To find the thickness of a film with (001) faces at which ZrTiO4 (P2/c) attains an electron affinity of 3.3 eV, within 0.1 eV, we performed a series of PBEsol calculations with Quantum ESPRESSO 7.5. Since runs are possible only at 5.1, 7.6, 10.2 and 12.7 Å, the answer is restricted to these values.

The first calculation, at 7.6 Å, gives 3.7 eV. This value is too high, and since a single run does not show in which direction to proceed, a second calculation was performed at 12.7 Å, giving 3.9 eV. The previous step took the value further from the target, and the next calculation was therefore made at 5.1 Å, on the other side. It yields 3.3 eV. This is close enough to the target of 3.3 eV to fall within the tolerance, which ended the search.